We want to find the pressure at which Mg3Zn2O5 (R-3m) has a volume per atom of 9.469 Å³, give or take 0.020 Å³. To find it, we run PET-MAD-S 1.6 calculations in UPET. The available settings are limited to 0, 2, 4 and 8 GPa.

Our first try is at 2 GPa, which gives 9.358 Å³.

Our current value is too low, and pressure lowers the volume per atom. The search therefore moves to 0 GPa, which gives 9.467 Å³.

This lies within the tolerance around the target of 9.469 Å³, and the search stops after two runs.